We have 15 crystals of four elements and want one whose maximum zone-centre phonon frequency without LO shift is 243.46 cm⁻¹, give or take 20.00 cm⁻¹. The maximum zone-centre phonon frequency without LO shift is calculated with PW91 in SIESTA, one candidate at a time. Earlier calculations already give the mean nearest-neighbour distance of each candidate, listed below.

| candidate | structure | mean nearest-neighbour distance (Å) |
|---|---|---|
| Ba2ZrSnO6 | Fm-3m | 2.28 |
| Y4AlPd4Bi | P4/m | 2.85 |
| TaAlWC | R3m | 2.32 |
| ScV2BrN2 | P-6m2 | 2.12 |
| NaLiCu2Se2 | P4mm | 2.67 |
| AlIn3BiAs3 | Amm2 | 2.67 |
| GaInSbP | Pmm2 | 2.58 |
| CdSiSbN | P3m1 | 2.10 |
| BaZr2SnO6 | Pmm2 | 2.18 |
| InBSbAs | P3m1 | 2.32 |
| BaCaTi2O6 | P4mm | 2.04 |
| GaIn2Sb2P | P3m1 | 2.66 |
| ZnCdAsCl | P-6m2 | 2.69 |
| LuZnAlPd | F-43m | 2.83 |
| Sr2TiNbS6 | P4/mmm | 2.59 |

We lean on earlier results for crystals of four elements, in which a larger mean nearest-neighbour distance mostly goes together with a lower maximum zone-centre phonon frequency without LO shift. The first candidate is ScV2BrN2, and it gives 509.40 cm⁻¹. Too high. Going to a larger mean nearest-neighbour distance, we tried TaAlWC (2.32 Å) and got 683.89 cm⁻¹. With TaAlWC, the value went the wrong way. So the mean nearest-neighbour distance is only part of the picture, and we continue. To bring the value down to the target, we chose a crystal with a larger mean nearest-neighbour distance, namely LuZnAlPd at 2.83 Å. The result is 217.44 cm⁻¹. The value is too low, so we went for NaLiCu2Se2, which has a smaller mean nearest-neighbour distance of 2.67 Å. It gives 250.63 cm⁻¹. With that, we have found the crystal we wanted, and no further candidates need checking.